Worked example: finding the biaxial strain in the (001) plane at which Al2NiRu (P4/mmm) reaches a chosen mean nearest-neighbour distance

The task: find the biaxial strain in the (001) plane at which Al2NiRu (P4/mmm) has a mean nearest-neighbour distance of 2.5187 Å, give or take 0.0020 Å. Each trial is a PBEsol calculation run in SIESTA 5.4.2. Only the settings -1.6, -0.8, 0, +0.8 and +1.6 % are open to us, so we work with these.

The first run, at 0 %, gives 2.5391 Å.

The value so far is too high. Since stretching a crystal usually moves its atoms apart, the next setting should be −0.8 %. It gives 2.5288 Å.

Using a linear estimate through the last two points gives about −1.58 %. The nearest setting is −1.6 %, and there the value is 2.5191 Å.

This meets the target of 2.5187 Å within the tolerance, which took three runs in all.